We wish to know the pressure at which the volume per atom of La (P6_3/mmc) comes to 33.515 Å³, give or take 0.080 Å³. Calculations with PBEsol, carried out in VASP 6.6.1, will settle the question. Runs are available at 0, 0.5, 1 and 1.5 GPa only, so the answer must be sought among these settings.

A first calculation at 0 GPa yields 34.121 Å³.

As the current value is too high and pressure lowers the volume per atom, the search moves to 0.5 GPa. This gives 33.522 Å³. This meets the target of 33.515 Å³ within the tolerance, and the search ends after two runs.